### Share of Ta replaced by Cr as a means of setting the gap between filled and empty levels of Ta2O5 (Pmmn)

The aim here is to find the share of Ta replaced by Cr for which Ta2O5 (Pmmn) has a gap between filled and empty levels of 2.284 eV, within 0.009 eV, using B1WC calculations in VASP. Relaxation of the crystal structures had been carried out earlier, with HSE06. Runs are limited to 0, 6.25, 12.5 and 25 %, and no intermediate settings are available.

A first calculation is made at 0 % and gives 3.694 eV.

At the extreme setting used first, the value was too high. Settings on one side are therefore the only ones left, and 12.5 % was tried next. It gave 2.304 eV.

Moving further in the same direction, to 25 %, is the next step, since the last one was right but insufficient. It gives 2.258 eV.

The settings 12.5 % and 25 % are neighbours, and their results bracket the target of 2.284 eV. Neither result is within the tolerance, so no setting satisfies the search. The best available is 12.5 %, which gives 2.304 eV, while a linear estimate places the target at about 17.9 %.